Question: which of the 13 crystals of three elements reaches a maximum zone-centre phonon frequency without LO shift of 788.2 cm⁻¹, within 20.0 cm⁻¹? It is answered by calculating one candidate at a time with PBE in SIESTA.

Known volumes per atom of the candidates, from earlier calculations, are listed below.

```json
[
  {"candidate": "CuAg2Sn", "structure": "Heusler", "volume per atom (Å³)": 18.25},
  {"candidate": "BaSnO3", "structure": "cubic perovskite", "volume per atom (Å³)": 14.97},
  {"candidate": "LiWO3", "structure": "R-3c", "volume per atom (Å³)": 10.76},
  {"candidate": "Ba2HgO3", "structure": "C2/c", "volume per atom (Å³)": 20.10},
  {"candidate": "TaNb2W", "structure": "F-43m", "volume per atom (Å³)": 17.54},
  {"candidate": "HfWO4", "structure": "P4/mmm", "volume per atom (Å³)": 10.57},
  {"candidate": "Y2MgTe4", "structure": "P-6m2", "volume per atom (Å³)": 40.49},
  {"candidate": "NbAlO4", "structure": "I4_1/a", "volume per atom (Å³)": 9.88},
  {"candidate": "MnWO4", "structure": "Cmmm", "volume per atom (Å³)": 11.31},
  {"candidate": "Hg4SeS3", "structure": "P3m1", "volume per atom (Å³)": 27.06},
  {"candidate": "Mg3Te2Se", "structure": "P6_3mc", "volume per atom (Å³)": 32.12},
  {"candidate": "MgSnSe2", "structure": "R-3m", "volume per atom (Å³)": 25.08},
  {"candidate": "CrW2O9", "structure": "Cmmm", "volume per atom (Å³)": 14.60}
]
```

Among crystals of three elements, a larger volume per atom has mostly gone with a lower maximum zone-centre phonon frequency without LO shift in earlier results, so the search uses this as a guide.

1. The search begins with MgSnSe2, which gives 223.8 cm⁻¹.
2. The result lies below the target, so NbAlO4, whose volume per atom is smaller at 9.88 Å³, is tried. It gives 793.9 cm⁻¹.

This is the crystal that was looked for, so the search ends here.